I searched 9 crystals that contain magnesium for an elastic constant C33 of 285 GPa within 9 GPa. The elastic constant C33 of each candidate was computed individually with r2SCAN in the unnamed plane-wave code.

I list below the formation energy of the candidates, as known from earlier calculations.

```
candidate	structure	formation energy (eV/atom)
MgSn2Sb2	R-3m	-0.113
Mg6Zn2BN	P4/mmm	-0.034
MgSn2P2	R-3m	-0.251
MgHfAl2O6	R3	-3.322
MgSn2Bi2	R-3m	0.007
MgSn2As2	R-3m	-0.267
Mg2Ni3B	R-3m	-0.189
BaSr2MgGe2O8	P-3m1	-2.709
MgTe	NiAs type	-1.003
```

In earlier results for crystals that contain magnesium, those with a higher formation energy mostly had a lower elastic constant C33. I relied on this when choosing the next candidate. I began with MgSn2P2, which gave 75 GPa. With the result too low, a lower formation energy was called for, and BaSr2MgGe2O8 (−2.709 eV/atom) came next, giving 269 GPa. This is too low, so I turned to a crystal with a lower formation energy: MgHfAl2O6, whose formation energy is −3.322 eV/atom. It gave 291 GPa. This crystal is the one that was sought, and the search ended after three runs.